Finding a crystal of a chosen refractive index among crystals of three elements

A search is made among 12 crystals of three elements for a refractive index of 3.115, within 0.070. One candidate at a time is calculated, with PBE+D3(BJ) in the unnamed plane-wave code.

Known band gap of the candidates, from previous calculations:

| candidate | band gap (eV) |
|---|---|
| AlCuS2 (R-3m) | 1.4 |
| WSeS (P6_3mc) | 0.8 |
| Sc2Br3F3 (R3) | 3.0 |
| WMo3Se8 (P-6m2) | 0.7 |
| Hf3SeS5 (P31m) | 0.7 |
| BaSnF4 (P4/nmm) | 3.6 |
| CdPbI4 (P3m1) | 1.9 |
| CaCdBr4 (P2/m) | 3.0 |
| Sc2Br3Cl3 (R3) | 3.0 |
| CaMg3Cl8 (C2/m) | 5.3 |
| LiHO (P4/nmm) | 4.4 |
| SiGeS4 (P-4m2) | 1.4 |

Earlier results for crystals of three elements show that those with a larger band gap mostly have a lower refractive index. This was used to guide the choice.

The first candidate is SiGeS4, with a refractive index of 2.402.

The value lies below the target. A smaller band gap is therefore sought, and Hf3SeS5, at 0.7 eV, gives 3.097.

This crystal meets the target. The search was completed in two runs.